# Results of the effective hole mass search over crystals of space group I-4

Which of the 9 crystals of space group I-4 has an effective hole mass of 0.428 mₑ, give or take 0.020 mₑ? I checked one candidate at a time with PBEsol calculations in GPAW. Earlier calculations already give the band gap of every candidate, listed below.

```
candidate   band gap (eV)
AlGaAg2Se4           0.65
InCdSbS4             0.83
Ga4SeC2S             1.41
Al4SeC2S             1.36
Si4SnC5              1.53
SrMo2PbO8            2.89
In4SeC2S             0.49
NaLiIn2Se4           1.53
ZnCuAgSiS4           1.07
```

The guide here was a trend from earlier results for crystals of space group I-4, in which a larger band gap mostly comes with a larger effective hole mass. Starting with Si4SnC5, I got an effective hole mass of 0.475 mₑ. To bring the value down, I chose Al4SeC2S, with a smaller band gap of 1.36 eV, and it gave 0.431 mₑ. This one fits, and the search ended after two runs.